For TeO2 (P4_12_12), the strain along [110] under uniaxial stress was varied to bring the static permittivity to 25.66, within 0.04. Each run was a PBEsol calculation in VASP 6.6.1. Runs were possible only at the settings -3.6, -2.4, -1.2 and 0 %, so the calculations were limited to these values.

The first setting tried was 0 %, and the result was 26.23. The value from the first run was too high, and that run had been made at one end of the range of settings. This left only settings on one side, and of these -2.4 % was run next, giving 25.66. This was within the tolerance of the target, so the search ended.